Picking out one of the crystals that contain strontium by its mean nearest-neighbour distance

The task here is to pick out, from 9 crystals that contain strontium, one with a mean nearest-neighbour distance of 2.9946 Å to within 0.0300 Å. The mean nearest-neighbour distance is calculated one crystal after another, using PBE+D3(BJ) in CP2K. The candidates, with their mean atomic mass, which is known already:

| candidate | mean atomic mass (u) |
|---|---|
| SrO (rock salt) | 51.8 |
| SrTe (rock salt) | 107.6 |
| SrCuO2 (Cmcm) | 45.8 |
| Sr3BiN (Pm-3m) | 97.2 |
| SrSi (Cmcm) | 57.9 |
| SrSe (rock salt) | 83.3 |
| SrS (rock salt) | 59.8 |
| SrGaIn (Pnma) | 90.7 |
| Sr2CaMgF8 (I4/mmm) | 32.6 |

Among crystals that contain strontium, a higher mean atomic mass has mostly gone with a larger mean nearest-neighbour distance in earlier results, so the search uses that as a guide.

I started with SrTe, which gives a mean nearest-neighbour distance of 3.3051 Å. That's too high, so next is a crystal with a lower mean atomic mass: SrGaIn, at 90.7 u. It gives 2.9957 Å. This result fits, so this crystal is the answer and the search ends.